## Search over thickness of a film with (001) faces for a chosen mean nearest-neighbour distance in SiN2 (Pa-3)

The mean nearest-neighbour distance of SiN2 (Pa-3) is to be brought to 1.604 Å, within 0.001 Å, by adjusting the thickness of a film with (001) faces. Each setting is calculated with r2SCAN using VASP 6.6.1. Calculations are available only at the following settings: 4.4, 6.7, 8.9 and 11.1 Å.

Starting at 8.9 Å, the result is 1.602 Å. This is too low, and one run does not show which way to move, so a second run is made at 11.1 Å. It gives 1.604 Å. The result agrees with the target of 1.604 Å within the tolerance, so the search stops here.